This section determines which strain along [0001] under uniaxial stress brings the Poisson's ratio of AlBAsN (R3m) to 0.2341 within 0.0009, using PBEsol in Quantum ESPRESSO. Calculations are available only at -3, -2, -1 and 0 %.

Beginning at 0 %, the calculation returns 0.2220. A value that is too low at the extreme setting of the range leaves only one direction open. The search continued with −2 % and obtained 0.2342. This lies within the tolerance, and the search ends after two runs. The runs, interpolated, suggest that exactly 0.2341 corresponds to about −1.98 %.